My goal was to find, among 9 crystals that contain barium, one whose Young's modulus comes to 255 GPa within 9 GPa. I ran PET-OMAD-S+D3(BJ) calculations in UPET for one candidate at a time. For each candidate, the volume per atom is known from calculations done before:

| candidate | structure | volume per atom (Å³) |
|---|---|---|
| BaAg2S2 | P-3m1 | 21.9 |
| BaNa2S2 | P-3m1 | 25.3 |
| BaTiO3 | cubic perovskite | 12.3 |
| BaSnO3 | cubic perovskite | 13.8 |
| BaSrZnMoO6 | F-43m | 12.5 |
| K2BaS2 | P-3m1 | 30.2 |
| BaCl2 | CdI2 type | 34.9 |
| BaHfS3 | P4mm | 23.5 |
| BaCl2 | fluorite | 30.7 |

The choice was guided by earlier results on crystals that contain barium: those with a larger volume per atom mostly have a lower Young's modulus.

For BaTiO3, my first calculation, I got 289 GPa.

That was too high. I tried BaSnO3 next, with a volume per atom of 13.8 Å³, which is larger, and found 249 GPa.

BaSnO3 meets the target with 249 GPa. It took two runs.